# The minimum direct gap of sheets that contain sulfur and the search for a match

Which of 10 sheets that contain sulfur comes to a minimum direct gap of 1.43 eV, within 0.08 eV, is found by calculating the candidates one after another with r2SCAN+rVV10 in VASP 6.6.1.

Here is the mean nearest-neighbour distance for each candidate, as found in earlier calculations.

| candidate | form | mean nearest-neighbour distance (Å) |
|---|---|---|
| GaInS2 | single layer | 2.4292 |
| WSeS | 3 layers | 2.4531 |
| ScGe2SbS5 | single layer | 2.6269 |
| TiSn2Se2S4 | 2 layers | 2.5253 |
| SnSeS | 5 layers | 2.6269 |
| Sn2SeS3 | 2 layers | 2.5915 |
| Al2SeS | single layer | 2.3766 |
| GeSn2Se3S3 | single layer | 2.5423 |
| Pt2Se3S | single layer | 2.4525 |
| Ge2Sb2S5 | 2 layers | 2.6704 |

For sheets that contain sulfur, earlier results suggest a useful rule: where the mean nearest-neighbour distance is larger, the minimum direct gap is mostly smaller. This helps decide which candidate to try. The calculation for GaInS2, the first candidate, gives 2.57 eV. The result is above the target. Turning to a crystal with a larger mean nearest-neighbour distance, we pick Sn2SeS3 (2.5915 Å) and get 1.39 eV. The target of 1.43 eV has now been reached closely enough, and this crystal ends the search after two runs.